### Among films with (110) faces: a crystal with a target work function

Here, 10 films with (110) faces are candidates. One of them should have a work function of 4.725 eV, within 0.040 eV. The candidates are calculated one by one with r2SCAN+rVV10, using the unnamed plane-wave code.

For each candidate, mean nearest-neighbour distance has already been calculated. The results are given in the table.

\begin{tabular}{lrrr}
\hline
candidate & crystal structure & film & mean nearest-neighbour distance (Å) \\
\hline
NiCu2(110) & fluorite & 5.6 Å & 2.302 \\
NiSn(110) & Pnma & 9.6 Å & 2.497 \\
NiSi(110) & Pnma & 8.4 Å & 2.207 \\
Ta3WMo2(110) & P4/mmm & 4.5 Å & 2.659 \\
HfTiSi2Ge2(110) & F222 & 8.6 Å & 2.533 \\
TiNiGe(110) & half-Heusler & 5.9 Å & 2.367 \\
MgSc(110) & CsCl type & 10.1 Å & 3.097 \\
ScAl2GaP4(110) & P4/mmm & 5.2 Å & 2.449 \\
YPtSb(110) & half-Heusler & 11.5 Å & 2.763 \\
HfNiGe(110) & half-Heusler & 10.2 Å & 2.451 \\
\hline
\end{tabular}

Among films with (110) faces, a larger mean nearest-neighbour distance has mostly been found together with a smaller work function. The choice of candidates is guided by this.

1. A first calculation is made for HfNiGe(110). It gives 4.239 eV.
2. The result is too low. A smaller mean nearest-neighbour distance is therefore sought. NiSi(110) is chosen (2.207 Å), and it gives 4.730 eV.

With this crystal, the search is complete after two runs.